## Finding a crystal with a target density among crystals of three elements

We searched 11 crystals of three elements for one with a density of 5.096 g/cm³, to within 0.200 g/cm³. Candidates were calculated one after the other with PW91 in SIESTA. The mean atomic mass of every candidate is known in advance and is listed below.

| candidate | mean atomic mass (u) |
|---|---|
| BaZrO3 (cubic perovskite) | 55.3 |
| TaAgO3 (R-3c) | 67.4 |
| BaGe2P2 (I4/mmm) | 68.9 |
| HfPbO3 (cubic perovskite) | 86.7 |
| In2SeN (R-3m) | 80.7 |
| Ni3Cu3Sn2 (R-3m) | 75.5 |
| GaInO3 (P6_3/mmc) | 46.5 |
| Cd8SeS7 (P3m1) | 75.2 |
| ZrSiO4 (I4_1/a) | 30.6 |
| LiAlO2 (R-3m) | 16.5 |
| Li3LaAg4 (Im-3m) | 73.9 |

The choice is guided by earlier results for crystals of three elements: those with a higher mean atomic mass mostly also have a higher density.

The first candidate is Ni3Cu3Sn2, whose density comes out as 9.058 g/cm³.

The value lies above the target. A crystal with a lower mean atomic mass is therefore next: ZrSiO4, whose mean atomic mass is 30.6 u. It gives 5.045 g/cm³.

The search is complete: this is the crystal being looked for.